Biaxial strain in the (001) plane required for a given band gap of ScInN2 (C2/m)

The aim is to find the biaxial strain in the (001) plane at which ScInN2 (C2/m) has a band gap of 0.998 eV, within 0.010 eV. The band gap is calculated with PBE in CP2K. The crystal structures were relaxed beforehand with PBEsol. Only the settings 0, +1, +2 and +3 % are accessible to the calculations.

A first calculation at 0 % gives 1.281 eV.

The first run used the outermost setting and gave a value that is too high. Only settings on one side remain, so the next run uses +2 %. It gives 1.117 eV.

The last two runs define a straight line that meets the target at about +3.5 %. At +3 %, the nearest setting available, the result is 1.002 eV.

With this result inside the tolerance of the target, the search is complete.